Finding the biaxial strain in the (010) plane that sets the volume per atom of Cd5SeS4 (Cm)

For Cd5SeS4 (Cm), the biaxial strain in the (010) plane is adjusted until the volume per atom comes to 26.157 Å³, within 0.040 Å³. The volume per atom is calculated with PET-OMAD-S in UPET. Runs are available only at 0, +1, +2 and +3 %.

The search starts at 0 %. The result is 25.374 Å³. The last result was too low. The next setting was chosen on the side indicated by a known effect. That effect is that stretching a crystal usually gives it more volume. With +2 %, the value is 25.878 Å³. A straight line through the last two results meets the target near +3.1 %. The run at +3 % gives 26.148 Å³. The search finished after three runs. The last result is within the tolerance.

The table below lists all runs described above, in the order in which they were made.

<table>
<tr><th>strain (%)</th><th>volume per atom (Å³)</th></tr>
<tr><td>0</td><td>25.374</td></tr>
<tr><td>2</td><td>25.878</td></tr>
<tr><td>3</td><td>26.148</td></tr>
</table>